Calculations with PBEsol in Quantum ESPRESSO 7.5 are used to find the pressure at which the minimum direct gap of NaLiNb2O6 (R3) comes to 3.31 eV, to within 0.01 eV. Calculations are available only at 0, 2, 4 and 8 GPa.

The first run, at 0 GPa, gives 3.18 eV. A value that is too low at the very edge of the range leaves only one direction open. Accordingly, 4 GPa is tried next, with a result of 3.24 eV.

A straight line through the two most recent results suggests the target near 8.7 GPa. The closest available setting is at 8 GPa, and there the value is 3.31 eV. With this result inside the tolerance, the search is complete after three runs.